The mean nearest-neighbour distance of PtTe (NiAs type) is to reach 2.75 Å, within 0.01 Å, by a suitable choice of thickness of a film with (10-10) faces. Calculations with PET-OMat-S in UPET 0.3.1 find it. Only the settings 3.7, 7.3, 11 and 14.6 Å can be used for runs.

A first run at 11 Å yields 2.79 Å. One run above the target fixes no direction, so a second is made at 3.7 Å, giving 2.75 Å. Close enough to 2.75 Å, within the tolerance. Done.